# Tuning the volume per atom of WMo (R-3m) by pressure

The target is a volume per atom of 15.764 Å³ for WMo (R-3m), within 0.030 Å³. We calculate with PBEsol in VASP to locate the pressure that gives it. Runs are available at 0, 3, 6 and 12 GPa and at no other setting.

A first calculation at 0 GPa gives 15.945 Å³.

With the value too high, the study turns to the side that the physics favours, because pressure lowers the volume per atom. It runs 3 GPa and obtains 15.777 Å³.

The value is close enough to the target, so the search concludes after two runs.